## Mean nearest-neighbour distance among crystals of space group Cm that contain selenium

For 14 crystals of space group Cm that contain selenium, the mean nearest-neighbour distance is not yet known. The crystal that reaches 2.6619 Å, within 0.0100 Å, is located by calculating the candidates successively with PBE+D3(BJ) in GPAW. The candidates, together with their known mean atomic mass, are as follows:

| candidate | mean atomic mass (u) |
|---|---|
| Zr2TeSe2S | 83.3 |
| Hf3SeS5 | 86.1 |
| W2Mo2SeS7 | 71.9 |
| HfSn2SeS5 | 72.8 |
| Sb2As2Te3Se3 | 101.3 |
| GaInSeS | 73.9 |
| GeSnSb4Se8 | 93.6 |
| Al2SeS | 41.2 |
| HfTiSe2S2 | 74.7 |
| Hf4Se7S | 108.2 |
| ZrSn3Se7S | 86.0 |
| Hf2SeS3 | 88.7 |
| NbSnSe2S2 | 72.3 |
| Ti2Se3S | 60.8 |

For crystals of space group Cm that contain selenium, previous results indicate that the mean nearest-neighbour distance is mostly larger where the mean atomic mass is higher. The choice of the next candidate is based on this trend.

The search begins with Hf3SeS5. Its mean nearest-neighbour distance is calculated to be 2.5459 Å. As the result falls short of the target, the next candidate should have a higher mean atomic mass. Sb2As2Te3Se3, with 101.3 u, gives 2.6673 Å. This value agrees with the target of 2.6619 Å within the tolerance, so this crystal is the one sought.